Ionisation energy across films that contain gallium and the search for a target value

Which of these 11 films that contain gallium has an ionisation energy of 6.04 eV, within 0.03 eV? To find out, I calculate the ionisation energy for one candidate at a time with PW91 in GPAW. I should mention that the geometries were relaxed with PBE before these calculations were done. We already have the band gap of each candidate from earlier calculations. I have listed them here:

```
candidate            crystal structure                     film  band gap (eV)
Ga5AsP4(100)                      Imm2                    7.9 Å           1.28
Al5Ga5In5As9P6(010)                  –   10 Å, P at the surface           0.83
Ga2SbP(11-20)                     P3m1                    6.2 Å           0.42
Al4Ga6Bi5Sb5(11-20)                  –   9 Å, Bi at the surface           0.60
Al2GaAs3(010)                        –  12 Å, As at the surface           1.09
AgGaS2(110)                      I-42d                    6.1 Å           1.92
Ga5InAs3P3(10-10)                 P31m                   12.0 Å           1.27
GaN(110)                   zinc blende                    4.8 Å           1.22
Al2Ga4Sb4AsP(010)                    –    9 Å, P at the surface           0.66
GaInAsP(010)                    Pmc2_1                   21.5 Å           0.56
Al2GaB3P3N3(10-10)                P31m                   14.3 Å           1.35
```

For films that contain gallium, earlier results suggest that the band gap and the ionisation energy mostly rise together: a larger band gap tends to mean a higher ionisation energy. I chose the candidates with this in mind.

I started with Ga2SbP(11-20), which gave 5.07 eV. Since the result is below the target, I moved to a larger band gap and took Ga5AsP4(100) (1.28 eV), which gave 5.35 eV. That is too low, so the next candidate has a larger band gap: AgGaS2(110), with 1.92 eV. It gave 6.05 eV. That matches the target of 6.04 eV within the tolerance, so this is the crystal I was looking for. It took three runs to find it.